We want the share of Ga replaced by Al at which GaN (zinc blende) has a maximum zone-centre vibration frequency of 703.1 cm⁻¹. A tolerance of 0.2 cm⁻¹ is allowed. The runs use PBEsol in VASP 6.6.1. The available settings are 0, 25, 50, 75 and 100 %. No other values can be run.

We start at 50 %. The result is 700.6 cm⁻¹. The result lies below the target. To see which way to move, we run at 25 %. The value there is 692.7 cm⁻¹.

Wrong direction. Next run: 100 %, on the other side. Result: 703.5 cm⁻¹. So the answer lies between 50 % and 100 %. Next we try 75 %. Result: 702.6 cm⁻¹. Result: no setting works. 75 % and 100 % sit next to each other and bracket 703.1 cm⁻¹. Neither is close enough. The nearest is 100 % at 703.5 cm⁻¹. Interpolating linearly between them gives about 89 %.